# Selecting from crystals that contain zinc by minimum direct gap

To find a minimum direct gap of 2.1 eV within 0.1 eV among 10 crystals that contain zinc, candidates are calculated one at a time with PBE0@PBE in GPAW. Before the calculations, each structure was relaxed with PBE. Each candidate's mean atomic mass, already known, is listed in the table.

```
candidate     structure  mean atomic mass (u)
ZnS            wurtzite                 48.72
Zn4Te2SeS            Pm                 78.47
ZnBeO2            I-42d                 26.60
ZnCd2Se3           P3m1                 87.85
ZnSe        zinc blende                 72.18
MgZn2CdTe4           Cm                 97.23
Zn3Te2S              Cm                 80.57
ZnSiN2             R-3m                 30.37
K2Zn3P2Cl2         Ima2                 45.24
MgZnF4             Cmmm                 27.61
```

Among crystals that contain zinc, a higher mean atomic mass has mostly gone with a smaller minimum direct gap in earlier results. The choice is guided by this.

For the first candidate, ZnBeO2, the minimum direct gap is 5.2 eV.

Too high. The next candidate has a higher mean atomic mass: ZnSe, at 72.18 u, gives 2.9 eV.

The straight line through the last two results reaches the target near a mean atomic mass of 88.03 u. The nearest candidate left is ZnCd2Se3 (87.85 u), with 2.1 eV.

This crystal matches the target of 2.1 eV within tolerance and is the one sought, found after three runs.